Find the biaxial strain in the (100) plane at which Sr2Pd4SbAs2P (P4mm) has a volume per atom of 20.45 Å³, within 0.03 Å³. The runs use PET-MAD-S 1.6 in UPET 0.3.1. The search is restricted to 0, +0.8, +1.6 and +2.4 %, since no other settings can be run.

At 0 %, the first run gives 20.28 Å³. With the value too low and given that stretching a crystal usually gives it more volume, the search moves to +1.6 %. Result: 20.66 Å³.

By a straight line through the last two runs, the target lies at about +0.72 %. Running +0.8 %, the closest available, yields 20.47 Å³. Close enough to 20.45 Å³, within the tolerance. Done.